We have 8 crystals of three elements. We want one with a minimum direct gap of 5.5 eV, give or take 0.2 eV. Each candidate is calculated in turn with optPBE-vdW in VASP. Before these calculations, all structures had been relaxed with HSE06.

The candidates and their known mean atomic mass:

```
candidate        mean atomic mass (u)
MgZn2N2 (P-3m1)                    37
Cd5S4O (I-4m2)                     71
TiGeO4 (I-4)                       31
Ti3Pb2O8 (C2/m)                    53
GeSnO4 (I-4)                       43
GeCO4 (I-4)                        25
Ba2Sn3O8 (C2/m)                    58
SiGeO4 (I-4)                       27
```

Earlier results for crystals of three elements show a trend. Those with a higher mean atomic mass mostly have a smaller minimum direct gap. We use this to guide the choice.

Starting with Ba2Sn3O8, we obtain 2.9 eV. We are below the target. We pick a crystal with a lower mean atomic mass. That is MgZn2N2, with 37 u, and it gives 0.4 eV. The result for MgZn2N2 moved away from the target, against the rule of thumb. So the mean atomic mass is not all that counts. The search continues. We are below the target. We pick a crystal with a lower mean atomic mass. That is GeCO4, with 25 u, and it gives 5.5 eV. This crystal is the one sought. The search took three runs.